Suppose we need the volume per atom of Si3Sn2 (Cm) to be 25.71 Å³, within 0.07 Å³. Calculations with r2SCAN in VASP 6.6.1 tell us which biaxial strain in the (001) plane achieves this. Calculations are available only at the following settings: -2, -1, 0, +1 and +2 %.

The search opens with a run at +2 %, which gives 26.10 Å³. With the result too high, we can rely on a simple physical fact: stretching a crystal usually gives it more volume. The setting that this suggests next is +1 %, and it gives 25.75 Å³. Since this agrees with 25.71 Å³ within the tolerance, the search is complete after two runs.